One by one, 13 crystals of space group R-3m are calculated with optB88-vdW in CP2K, with the goal of finding a mean nearest-neighbour distance of 1.80 Å within 0.05 Å. The table below lists the mean atomic mass of each candidate, which is already known.

| candidate | mean atomic mass (u) |
|---|---|
| In2Te3 | 122.5 |
| SiC | 20.0 |
| Rb2Sn2O3 | 65.2 |
| KBiS2 | 78.0 |
| CoAgO2 | 49.7 |
| TiMo | 71.9 |
| CsBiS2 | 101.5 |
| RbBiS2 | 89.6 |
| GaAgO2 | 52.4 |
| Si4Ge | 37.0 |
| B6As | 20.0 |
| GaAlN2 | 31.2 |
| Sc2TeSe | 74.1 |

For crystals of space group R-3m, earlier results indicate that the mean nearest-neighbour distance is mostly larger where the mean atomic mass is higher. This relation helps in choosing which candidate to try. For Sc2TeSe, the first candidate, the calculated mean nearest-neighbour distance is 2.78 Å. As the value is too high, the next candidate should have a lower mean atomic mass. For SiC, with 20.0 u, the calculation gives 1.77 Å. That crystal meets the target within the tolerance, so the search concludes here, having taken two runs.